### Step by step: reaching a chosen band gap in AlGaIn2P4 (R3m) by changing the pressure

Our question is simple to state: what pressure brings the band gap of AlGaIn2P4 (R3m) to 0.793 eV, to within 0.007 eV? Calculations with LDA in Quantum ESPRESSO 7.5 will tell us. Before these calculations, the crystal structures had been relaxed with a different method, r2SCAN. Runs are available at 0, 1, 2 and 3 GPa and at no other settings.

The first run, at 0 GPa, gives 0.656 eV. The value from the first run, made at the end of the range, is too low. The remaining settings all lie on one side, so 1 GPa comes next. It yields 0.706 eV. The straight line through our last two points crosses the target near 2.7 GPa. Running at 3 GPa, the closest setting, gives 0.792 eV. This result is close enough to the target, so the search stops after three runs.